For Si (R-3), the question was at which pressure its volume per atom would equal 17.125 Å³, within 0.070 Å³. It was answered with PET-OMAD-S calculations run in UPET 0.3.1. Only 0, 2.5, 5 and 7.5 GPa were available as settings for the runs.

The first calculation was done at 5 GPa and gave 16.666 Å³. The last value was too low. The next setting, 0 GPa, was taken from the side indicated by the fact that pressure lowers the volume per atom, and the run gave 17.625 Å³. A straight line through the last two runs reached the target at about 2.6 GPa. The nearest available setting was 2.5 GPa, which gave 17.116 Å³. This met the target: at 2.5 GPa the value was 17.116 Å³, after three runs in all.